A scan over the share of Y replaced by Ga to reach a wanted density for Y2Sc3N5 (C2/m)

This search asks which share of Y replaced by Ga gives Y2Sc3N5 (C2/m) a density of 5.19 g/cm³, within 0.02 g/cm³. The calculations are done with PBEsol in VASP. Runs can be done at 0, 25, 50, 75 and 100 %, but not at any setting in between or beyond.

The first run, at 100 %, gives 5.40 g/cm³. The first run used the setting at one end of the range, and its value came out too high. That leaves only settings on one side, so the next run uses 50 %. It gives 5.19 g/cm³. That falls close enough to 5.19 g/cm³, and the search is done.